Candidate by candidate, r2SCAN+rVV10 calculations in VASP test 9 crystals of four elements for an effective hole mass within 0.030 mₑ of 0.502 mₑ. The following table collects the minimum direct gap of each candidate, as known from earlier calculations.

| candidate | structure | minimum direct gap (eV) |
|---|---|---|
| Sn4Te2SeS | Pm | 0.485 |
| Ga3AsSeS2 | Cm | 0.568 |
| Li2ZnSnS4 | Pc | 2.721 |
| InBSbP | R3m | 0.827 |
| Li2MgSnS4 | Pc | 3.040 |
| Sn3Bi6Te11Se | Cm | 0.731 |
| Y6ScInN8 | P2/m | 0.875 |
| Ba2GeSnF8 | P4mm | 3.910 |
| ScGeBi3Se7 | P3m1 | 0.919 |

The search draws on a trend in earlier results for crystals of four elements. Those with a larger minimum direct gap mostly show a larger effective hole mass.

Ga3AsSeS2 goes first, with an effective hole mass of 0.409 mₑ.

To raise the value, we try Sn3Bi6Te11Se, with a minimum direct gap of 0.731 eV, which is larger. It returns 0.187 mₑ.

Here the rule of thumb fails: Sn3Bi6Te11Se lands further from the target, and the minimum direct gap proves only a rough guide. The search continues. Since the value lies below the target, we choose ScGeBi3Se7 for its larger minimum direct gap, 0.919 eV. Its result is 0.495 mₑ.

The result meets the target of 0.502 mₑ, so this crystal is the answer.